## Which biaxial strain in the (010) plane puts the volume per atom of CdAg7 (Cmmm) where we want it

At what biaxial strain in the (010) plane does CdAg7 (Cmmm) reach a volume per atom of 16.42 Å³, to within 0.02 Å³? Calculations with LDA in SIESTA can settle this. The settings available are -2, -1, 0, +1 and +2 %. No other values can be run.

At 0 % the result is 16.51 Å³. The value so far is too high. Since stretching a crystal usually gives it more volume, the next setting to try is −2 %, and that gives 16.30 Å³. From the last two results, a straight line hits the target at roughly −0.9 %. The nearest setting, −1 %, gives 16.41 Å³. That meets the target within the tolerance, and the search ends here.

To keep things easy to follow, all runs are collected below in the order they were done.

| strain (%) | volume per atom (Å³) |
|---|---|
| 0 | 16.51 |
| −2 | 16.30 |
| −1 | 16.41 |